# Hf3Se2S4 (C2/m): determination of the share of Hf replaced by Zr required for a specified formation energy

The task is to find the share of Hf replaced by Zr at which the formation energy of Hf3Se2S4 (C2/m) reaches −1.561 eV/atom, to within 0.001 eV/atom. Calculations with PET-OMat-S+D3(BJ) in UPET are used to answer it. Runs are limited to 0, 33.3, 66.7 and 100 %, and no intermediate settings are available.

We began at 33.3 %, which gives −1.574 eV/atom. This is too low, and a single run does not show which way to go, so a second run was made at 0 %. It gives −1.583 eV/atom. On a linear estimate the target lies at roughly 81 %, so the next run was at 66.7 %. It gives −1.569 eV/atom. Still short of the target, though moving towards it. At 100 %, further on, the result is −1.561 eV/atom. The result is within tolerance of the target of −1.561 eV/atom, and the search closes here.